This search determines the pressure that brings the mean nearest-neighbour distance of Si7Ge3 (Imm2) to 2.355 Å, within 0.002 Å. Calculations use Tersoff and are performed in LAMMPS 22 Jul 2025. Runs are available only at the following settings: 0, 2, 4 and 6 GPa.

The initial calculation at 0 GPa yields 2.370 Å. As pressure usually brings the atoms closer together, a value that is too high indicates on which side to continue. The next run uses 2 GPa and yields 2.354 Å. The tolerance is met. No further runs are made. Interpolation between the runs gives exactly 2.355 Å at about 1.88 GPa.